Using PET-OMAD-S in UPET, we calculate the transverse speed of sound of 10 crystals of three elements one at a time until one comes to 2.88 km/s, within 0.08 km/s. The following table summarises what earlier calculations tell us about the mean nearest-neighbour distance of each candidate.

```
candidate,mean nearest-neighbour distance (Å)
Ta2NbC3 (P-3m1),2.2140
SrBrF (P4/nmm),2.7244
Ca3SbAs (Pmm2),2.9571
Ta2VB6 (R-3m),1.9530
Ta2Nb4C3 (C2/m),2.1763
TaNbMo2 (Cmmm),2.7478
Al2CuAg (P2/m),2.6684
InTlPt (half-Heusler),2.7992
PbAs2O6 (P-31m),1.9459
W4Si7Ge (Imm2),2.5889
```

Among crystals of three elements, a larger mean nearest-neighbour distance has mostly gone together with a lower transverse speed of sound in earlier results. This helps us decide which candidate to try.

Starting with W4Si7Ge, we get 4.01 km/s. To bring the result down, we choose Ca3SbAs, whose mean nearest-neighbour distance is larger at 2.9571 Å. The calculation gives 1.94 km/s. From the last two results, a straight line reaches the target at a mean nearest-neighbour distance of about 2.7899 Å. We take InTlPt (2.7992 Å), the nearest remaining candidate, and get 1.23 km/s. For InTlPt the result moved the wrong way, against the rule of thumb, which shows that the mean nearest-neighbour distance does not settle everything. The search continues. To bring the result up, we choose Al2CuAg, whose mean nearest-neighbour distance is smaller at 2.6684 Å. The calculation gives 2.85 km/s. With this result inside the tolerance, the search has found its crystal after four runs.